Ba2HfTiO6 (Pmm2): setting the minimum direct gap by changing the biaxial strain in the (001) plane

This search looks for the biaxial strain in the (001) plane at which the minimum direct gap of Ba2HfTiO6 (Pmm2) comes to 4.74 eV, within 0.02 eV. Each run uses GLLB-SC in GPAW 26.7.0. The structures used here were relaxed with r2SCAN before these calculations were made. Only the values -1.2, 0, +1.2 and +2.4 % can be sampled in the calculations.

We start at 0 %. The result is 4.62 eV. The value is too low. A second run, at +1.2 %, is needed to see which way to go. It gives 4.50 eV. The last two runs, joined by a straight line, point to about -1.2 %. At -1.2 %, the nearest available setting, the result is 4.75 eV. This meets the target of 4.74 eV within the tolerance. The search ends.